The task was to find the pressure that brought the lattice parameter c of HfSn3S8 (P-4m2) to 13.88 Å, within 0.04 Å. Calculations were done with PBE+D3(BJ) in the unnamed plane-wave code. The search was limited to the settings for which runs were possible, namely 0, 1.5, 3, 4.5 and 6 GPa.

The search began at 6 GPa, with a result of 13.69 Å. So far the value had been too low. As pressure usually shortens the lattice parameters, the search continued at 4.5 GPa, where the result was 13.85 Å. That result lay close enough to the target of 13.88 Å, so no further runs were made.